The question here is which of 15 films with (010) faces has an ionisation energy of 6.79 eV, to within 0.10 eV. We calculate the ionisation energy for one candidate at a time with PBE in GPAW. For the structures, we used geometries relaxed with PBEsol.

We already have the band gaps of all the candidates from earlier work:

```
candidate,crystal structure,film,band gap (eV)
Ge3Sn2Te3Se2(010),Cm,8.3 Å,0.6
AlIn5As6(010),Cm,12.8 Å,0.8
GaIn2AsP2(010),Imm2,18.4 Å,0.9
ZrS2(010),P2_1/c,9.5 Å,0.8
Mg2SnO4(010),Pbam,9.8 Å,3.0
AlB3PN3(010),Cm,7.0 Å,0.9
AlIn2Sb2As(010),Imm2,6.6 Å,0.3
AlGa2AsP2(010),Cm,5.9 Å,0.4
ScGaIn2N4(010),–,"9 Å, Ga at the surface",0.3
Sn2TeS(010),Cm,6.4 Å,0.2
Sn2S3(010),Pnma,7.6 Å,1.7
ZrGeO4(010),Cmmm,16.7 Å,1.0
Si4Ge3SnC2(010),Cm,3.6 Å,0.9
ZnCd3HgTe5(010),Cm,6.8 Å,1.5
ZrTiS4(010),P2_1/m,3.7 Å,1.4
```

Previous results for films with (010) faces point to a trend: a larger band gap mostly comes with a higher ionisation energy. The search follows this trend.

1. The first candidate is Si4Ge3SnC2(010), and its ionisation energy comes out as 4.75 eV.
2. This is below the target, so we move to a crystal with a larger band gap, namely Mg2SnO4(010) (3.0 eV), which gives 6.76 eV.

That matches the target of 6.79 eV, and the search stops after two runs.